**Finding the strain along [0001] under uniaxial stress that gives GaSb (wurtzite) a chosen volume per atom**

For GaSb (wurtzite), which strain along [0001] under uniaxial stress gives a volume per atom of 28.42 Å³, to within 0.02 Å³? Calculations with MACE-MPA-0+D3(BJ), run in MACE, will tell us. Calculations are possible at -1.5, -1, -0.5 and 0 %, but not at any setting in between.

A first run at 0 % yields 28.63 Å³. At this stage the value is too high. We know that stretching a crystal usually gives it more volume, so we move to −1 % and obtain 28.47 Å³. A linear estimate from the last two runs puts the target at about −1.31 %. The nearest setting we can use is −1.5 %, giving 28.39 Å³. The target of 28.42 Å³ lies between the results for −1.5 % and −1 %, which are neighbouring settings, but neither result falls within the tolerance. The closer of the two is −1.5 %, with 28.39 Å³. A straight line between the two results would reach the target at about −1.31 %.